To find out which pressure gives AlGa2P3 (I-4m2) a lattice parameter c of 16.399 Å, within 0.020 Å, we carry out a series of PBE calculations in CP2K. Calculations are available only at the following settings: 0, 2, 4 and 8 GPa.

Starting at 0 GPa, the result is 16.535 Å. The value so far is too high. Since pressure usually shortens the lattice parameters, the next setting to try is 2 GPa, which gives 16.410 Å. This is close enough to 16.399 Å to end the search, which took two runs in total.